The question was which of 10 crystals that contain tin had a minimum direct gap of 0.97 eV, within 0.07 eV. We calculated the minimum direct gap one candidate at a time, with G0W0@PBE in VASP 6.6.1. A prior relaxation with rev-vdW-DF2 supplied the crystal structures.

The table below lists the known mean atomic mass of each candidate.

```
candidate          mean atomic mass (u)
GeSnO2 (P4mm)                      55.8
BaSnO2 (P4/nmm)                    72.0
GeSnSe2 (Pmn2_1)                   87.3
SnPbTeSe (Pmn2_1)                 133.1
SnPbSeS (Pm)                      109.2
GeSnC2 (P-6m2)                     53.8
CdGeSn2O4 (Cm)                     60.8
Sn3Se5S (P3m1)                     87.0
Ge3SnSe4 (Pm)                      81.6
SnO (Cmc2_1)                       67.4
```

For crystals that contain tin, earlier data linked mean atomic mass and minimum direct gap. A higher mean atomic mass mostly came with a smaller minimum direct gap. That guided which candidate we tried.

We started with BaSnO2. It gave 3.01 eV. This was too high. We picked SnPbTeSe, with a higher mean atomic mass of 133.1 u. The result was 0.97 eV. This was the one. It met the target of 0.97 eV, and the search ended after two runs.